A search over the pressure for a desired density in Zn5CdS6 (P3m1)

At which pressure does the density of Zn5CdS6 (P3m1) come to 4.413 g/cm³, within a tolerance of 0.004 g/cm³? Calculations with PBEsol, carried out in GPAW, are used to answer this. Runs were possible at 0, 0.5, 1 and 1.5 GPa only, and the discussion below is confined to these settings.

As a starting point, the calculation at 0.5 GPa gives 4.386 g/cm³.

At 1 GPa, the calculation gives 4.414 g/cm³. This setting was selected because the preceding value was too low and because pressure raises the density. With this result, the target of 4.413 g/cm³ is met within the tolerance, and the search concludes after two runs.